# Finding the pressure that gives Al3InN4 (P3m1) a chosen volume per atom

Here the pressure serves as the setting to be tuned. The goal is a volume per atom of 11.290 Å³ for Al3InN4 (P3m1), within 0.020 Å³, as calculated with PBEsol in the unnamed plane-wave code. Runs could be carried out at 0, 2, 4, 6 and 8 GPa and at no other setting.

A first calculation is made at 0 GPa. It yields 11.645 Å³. The value obtained so far was too high. It is known that pressure lowers the volume per atom. The next run therefore used 4 GPa, on the side this points to. It gave 11.398 Å³. A linear estimate from the last two results points to about 5.7 GPa. The run at 6 GPa, the closest available setting, gives 11.284 Å³. This value is within the tolerance. The search ends after three runs.